Searching films with (11-20) faces for a target surface energy

The question is which of 13 films with (11-20) faces comes within 0.06 J/m² of a surface energy of 0.68 J/m². Calculations with PET-OMAD-S+D3(BJ) in UPET check one candidate at a time. The mean nearest-neighbour distance of each candidate is known from earlier calculations and appears below.

```
candidate          crystal structure   film  mean nearest-neighbour distance (Å)
AlB2P3(11-20)                   P3m1  5.1 Å                               1.9834
Bi4Te3(11-20)                   R-3m  4.5 Å                               2.9306
MgZn2SeS2(11-20)                P3m1  7.8 Å                               2.3040
In2AsP(11-20)                    R3m  8.5 Å                               2.5496
ZnCdSe2(11-20)                   R3m  8.1 Å                               2.4397
Al5AsP4(11-20)                   R3m  7.8 Å                               2.3351
Hg3TeS2(11-20)                  P3m1  4.3 Å                               2.5049
Al2InP3(11-20)                  P3m1  8.0 Å                               2.3565
Al2InSb3(11-20)                 P3m1  8.8 Å                               2.6672
Hg5Te2Se2S(11-20)                R3m  6.6 Å                               2.6136
ScGaN2(11-20)                   P3m1  5.0 Å                               1.9253
YScInN3(11-20)                  P3m1  6.7 Å                               2.1364
B3SbAs2(11-20)                  P3m1  5.2 Å                               2.0520
```

Earlier results for films with (11-20) faces show a trend: as the mean nearest-neighbour distance grows, the surface energy mostly falls. This trend steers the choice of the next candidate.

We start with Al2InSb3(11-20). Its surface energy comes out as 0.76 J/m². Since the value is too high, we choose Bi4Te3(11-20), whose mean nearest-neighbour distance is larger at 2.9306 Å. Its result is 0.64 J/m². The value falls within the tolerance, which makes this the crystal the search looks for.